Among 14 films that contain zinc, we search for one with a surface energy of 0.80 J/m², within 0.04 J/m², calculating each candidate in turn with r2SCAN in the unnamed plane-wave code.

The table below shows the mean nearest-neighbour distance of every candidate, taken from earlier calculations.

| candidate | crystal structure | film | mean nearest-neighbour distance (Å) |
|---|---|---|---|
| InGaZnO4(11-20) | R3m | 5.0 Å | 1.9303 |
| ZnCdSeS(11-20) | R3m | 4.0 Å | 2.3774 |
| BaZnF4(010) | Cmc2_1 | 7.3 Å | 2.0958 |
| ZnCN2(110) | I-42d | 9.3 Å | 1.3937 |
| MgZn4SeS4(11-20) | R3m | 5.8 Å | 2.3003 |
| ZnGeO3(10-11) | R-3 | 16.5 Å | 1.8558 |
| Sr2ZnCu2S2O2(100) | I4/mmm | 6.0 Å | 2.2404 |
| MgZn2N2(11-20) | P-3m1 | 6.6 Å | 1.8900 |
| Mg2ZnSi3N6(010) | Cm | 13.8 Å | 1.7644 |
| MgZn2Cd3O6(10-10) | P31m | 10.1 Å | 1.9842 |
| ZnCd2Te3(100) | Imm2 | 4.5 Å | 2.6425 |
| TiZnO3(10-11) | R-3 | 8.4 Å | 1.8558 |
| Mg3ZnIn2(010) | P-62m | 19.9 Å | 2.9626 |
| Zn4CdTeSe4(010) | Imm2 | 4.1 Å | 2.4186 |

Among films that contain zinc, a larger mean nearest-neighbour distance mostly goes with a lower surface energy, according to earlier results. The search uses this to pick its next candidate.

For Zn4CdTeSe4(010), the first candidate, the calculation returns 0.31 J/m². Since the value lies below the target, we choose MgZn2Cd3O6(10-10) for its smaller mean nearest-neighbour distance, 1.9842 Å. Its result is 0.81 J/m². This crystal fits the target, and the search finishes after two runs.